The aim is to establish the biaxial strain in the (001) plane for which the mean nearest-neighbour distance of Na2S (antifluorite) lies within 0.003 Å of 2.836 Å. To this end, runs at several settings were made with PBEsol in VASP 6.6.1. Only the settings -2, -1, 0, +1 and +2 % are accessible to calculation.

At 0 %, the starting point, the result is 2.811 Å.

The next run uses +2 % and gives 2.838 Å. This setting was chosen because the value so far was too low, and stretching a crystal usually moves its atoms apart. This value lies within the tolerance, so no further runs are needed.